## Ta2O5 (Cmmm): band gap controlled by strain along [100] under uniaxial stress

At what strain along [100] under uniaxial stress does Ta2O5 (Cmmm) have a band gap of 2.62 eV, within 0.01 eV? Calculations with r2SCAN in GPAW answer this. The data cover the settings -0.8, 0, +0.8 and +1.6 % and no others.

The search begins at 0 %, with a result of 2.65 eV. Too high, and with only one point the trend is unknown. A run at -0.8 % gives 2.69 eV. Drawing a straight line through the two latest results puts the target near +0.60 %. At +0.8 %, the nearest setting, the result is 2.62 eV. With that, the result lies within the tolerance, and the search stops after three runs.